### Screening crystals that contain aluminium for a target minimum direct gap

Among 12 crystals that contain aluminium, a crystal with a minimum direct gap of 3.0 eV, within 0.1 eV, was sought. Candidates were calculated one after another using r2SCAN in VASP. The following values of volume per atom, one per candidate, came from earlier calculations.

```
candidate          volume per atom (Å³)
Al3SbAs2 (I-4m2)                  24.97
GaAlP2 (Pmc2_1)                   20.38
LiAlPb2O6 (P-31m)                 11.34
AlGaIn6Te8 (Amm2)                 33.01
Al4AsP3 (P-43m)                   21.05
GaAlN2 (Pmc2_1)                   10.91
AlAgSeS (Cc)                      22.78
NbAlO4 (P2_12_12)                 10.16
ScAlGaInAs4 (Pm)                  25.59
Sc3AlCd2O8 (R-3m)                 12.44
AlGa5N6 (Cm)                      11.26
HfAl2Ru (F-43m)                   15.58
```

Among crystals that contain aluminium, a larger volume per atom had mostly gone with a smaller minimum direct gap in earlier results, and the choice was guided by this.

AlGaIn6Te8 was calculated first and gave 0.4 eV. The value was too low. The search moved to a smaller volume per atom with HfAl2Ru (15.58 Å³), which gave 0.3 eV. HfAl2Ru went against the expected trend, moving the result away from the target. Since volume per atom did not account for this alone, the search continued. Since the last result fell short of the target, NbAlO4 was tried next, as its volume per atom of 10.16 Å³ was smaller. It gave 3.0 eV. Its result lay close enough to the target of 3.0 eV, so this was the crystal that was looked for.